**Looking through crystals that contain selenium for a set Young's modulus**

The task is to find, among 10 crystals that contain selenium, one with a Young's modulus of 112.43 GPa, give or take 3.00 GPa. Each candidate is calculated in turn with LDA in GPAW 26.7.0.

For each candidate, the volume per atom comes from earlier calculations. They are listed below.

```
candidate     structure  volume per atom (Å³)
OsSe2              Pnnm                  17.8
ScAlSe3            P3m1                  23.2
MgHgSe2           P-4m2                  26.6
WSeS              P-6m2                  18.2
NaLiSe           P4/nmm                  18.8
RbScSe2            R-3m                  25.6
K2Se       antifluorite                  34.2
GeSe                R3m                  21.2
ZnHgTeSe            R3m                  27.2
MgZn2Se3          I-4m2                  22.7
```

In earlier results for crystals that contain selenium, those with a larger volume per atom mostly had a lower Young's modulus. This rule shapes which candidate comes next.

The first candidate is RbScSe2. Its Young's modulus comes out at 73.13 GPa. This is below the target. A candidate with a smaller volume per atom should help, and MgZn2Se3 has one, at 22.7 Å³. Its result is 64.21 GPa. Against expectation, the result for MgZn2Se3 drifts away from the target. So the volume per atom is only part of the picture. The search carries on. Since the value is below the target, the next candidate has a smaller volume per atom: NaLiSe at 18.8 Å³, giving 55.45 GPa. The result for NaLiSe moved away from the target, against the rule of thumb. So the volume per atom is not all that counts. The search goes on. To bring the value up, the next candidate has a smaller volume per atom: OsSe2 (17.8 Å³). The result is 257.47 GPa. Drawing a straight line through the last two results suggests a volume per atom of about 18.5 Å³. Next is WSeS, which comes nearest with 18.2 Å³. It returns 111.24 GPa. That result is close enough to the target of 112.43 GPa. The search ends with this crystal.